Which share of Nb replaced by Zr gives Nb3Sn (Pm-3n) the wanted lattice parameter a

I looked for the share of Nb replaced by Zr that brings the lattice parameter a of Nb3Sn (Pm-3n) to 5.3049 Å, within 0.0020 Å, using PBEsol in VASP and trying one setting after another. The settings open to us are 0, 4.17, 8.33 and 16.67 %, and no other values can be run.

At 8.33 %, the first calculation came out at 5.2809 Å. It was too low, and without a second point I had no idea which way to go, so I ran 0 % as well, giving 5.2553 Å. A linear estimate from the last two runs gives roughly 16.1 %, and since 16.67 % is the nearest available setting, I ran that and obtained 5.3036 Å. Since this lies within the tolerance, the search was complete after three runs.